# Search over strain along [001] under uniaxial stress for a target uniaxial stress in Ni3Pd (Cmmm)

Calculations with MEAM in LAMMPS serve to locate the strain along [001] under uniaxial stress at which Ni3Pd (Cmmm) reaches a uniaxial stress of 0.9 GPa, within 0.2 GPa. Only the settings -1, -0.5, +0.5 and +1 % were available for the runs.

The search begins at +1 %, with a result of 1.9 GPa. It is known that more stretching needs more tensile stress. With the current value too high, this points to +0.5 %, and the result there is 1.0 GPa. This is within the tolerance, and the search ends after two runs.